At what strain along a shortest lattice vector under uniaxial stress does the maximum atomic spin moment of VSe2 (single layer) reach 0.66 μB, within 0.02 μB? We answer this with calculations using PBEsol in CP2K 2026.2. Only the following settings are available for runs: -3, -1.5, 0, +1.5 and +3 %.

At 0 %, the starting point, the result is 0.61 μB. The value is below the target. With only one run we do not yet know the direction, so we try -1.5 % and obtain 0.53 μB. A straight line through the last two runs reaches the target at about +0.9 %. The nearest available setting is +1.5 %, which gives 0.70 μB. Between 0 % and +1.5 %, which are adjacent settings, the result crosses the target of 0.66 μB. Neither of them is within the tolerance, however. Of the two, +1.5 % comes closest with 0.70 μB. Drawing a straight line between the two results, we would expect the target at about +0.8 %.